It is to be determined at which biaxial strain in the (001) plane the mean nearest-neighbour distance of Hf2N (rutile) is 2.240 Å, with a tolerance of 0.002 Å. PET-MAD-S 1.6 calculations in UPET 0.3.1 are used for this. Runs are possible at 0, +0.75, +1.5 and +2.25 % and at no other settings.

A first run was made at 0 %, giving 2.215 Å.

With the value so far being too low, the search is moved towards +0.75 %, because stretching a crystal usually moves its atoms apart. This run gives 2.234 Å.

Since the last step moved in the right direction but fell short, a run further on, at +2.25 %, was made and gave 2.245 Å.

According to a straight line through the last two points, the target lies at about +1.57 %. A run at the nearest setting, +1.5 %, yielded 2.243 Å.

The search is concluded without a suitable setting being found. The target, 2.240 Å, falls between the results for +0.75 % and +1.5 %, but both lie outside the tolerance. The best result is 2.243 Å, obtained with +1.5 %, and the target would be reached at about +1.25 % by linear interpolation.